Target: a density of 5.596 g/cm³, within 0.100 g/cm³. Candidates: 11 crystals that contain hydrogen. Method: PET-OMat-S in UPET 0.3.1, one calculation at a time. The table gives the mean atomic mass, known for all candidates.

```
candidate            mean atomic mass (u)
SrHF (half-Heusler)                  35.9
LaH3 (Fm-3m)                         35.5
ScH2Cl (P6/mmm)                      20.6
SrMg2FeH8 (P-3m1)                    16.7
SrCaLi2H6 (P4/mmm)                   14.8
K2PtH4 (I4/mmm)                      39.6
CaNiGeH (P4/nmm)                     43.1
GaCdGeH (P3m1)                       63.9
Ag2PdH4 (I4/mmm)                     46.6
Ca3SnH2 (Cmcm)                       40.2
CaH2 (Pnma)                          14.0
```

The choice rests on earlier results for crystals that contain hydrogen. In these, the mean atomic mass and the density mostly rise together.

1. LaH3 is calculated first. It gives 5.455 g/cm³.
2. The last result is too low. So a crystal with a higher mean atomic mass is next: SrHF, with 35.9 u. It gives 3.545 g/cm³.
3. With SrHF the result got worse, not better. So the mean atomic mass is not the whole story. The search continues. Since the result is too low, the next candidate has a higher mean atomic mass. This is GaCdGeH, with 63.9 u. Its result: 5.651 g/cm³.

The result is within the tolerance. The search ends with this crystal.